Looking for a target formation energy among crystals of space group I-42m

Using SOGGA in VASP 6.6.1, we calculate the formation energy of 11 crystals of space group I-42m one by one until one comes within 0.020 eV/atom of −0.129 eV/atom. The mean atomic mass is already known for every candidate, as listed below.

| candidate | mean atomic mass (u) |
|---|---|
| CoCu2GeSe4 | 72 |
| CaCu2GeSe4 | 69 |
| Cu2HgPbTe4 | 131 |
| ZnCu2GeSe4 | 73 |
| CdCu2SnSe4 | 84 |
| Mg2AlCuSe4 | 57 |
| Cu2HgSnSe4 | 95 |
| Li2HgPbTe4 | 117 |
| Mg2GaAgSe4 | 68 |
| CdCu2SnTe4 | 109 |
| Cu2HgSnS4 | 72 |

Among crystals of space group I-42m, a higher mean atomic mass has mostly gone together with a higher formation energy in earlier results, which helps guide the choice here.

The first candidate is Cu2HgPbTe4, and its formation energy comes out as −0.033 eV/atom. To bring the value down, we choose a crystal with a lower mean atomic mass, namely CdCu2SnTe4 (109 u). The result is −0.135 eV/atom. This crystal meets the target of −0.129 eV/atom within the tolerance, and the search ends.